# Finding the biaxial strain in the (0001) plane that gives WSe2 (P6_3/mmc) a chosen in-plane stress

For WSe2 (P6_3/mmc), we search for the biaxial strain in the (0001) plane that brings the in-plane stress to 1.171 GPa, accepting any result within 0.200 GPa. All runs use PBE+D3(BJ) in the unnamed plane-wave code. Runs are available at -1, -0.5, +0.5 and +1 % and at no other settings.

The search opens with a run at −0.5 %, which gives −1.191 GPa. The value obtained so far is too low. Since more stretching needs more tensile stress, the next run uses +1 %, which gives 2.249 GPa. Fitting a straight line through the last two runs, we expect the target near +0.53 %. The closest setting available is +0.5 %, and there the result is 1.146 GPa. The result is close enough to the target of 1.171 GPa, and no further runs are needed.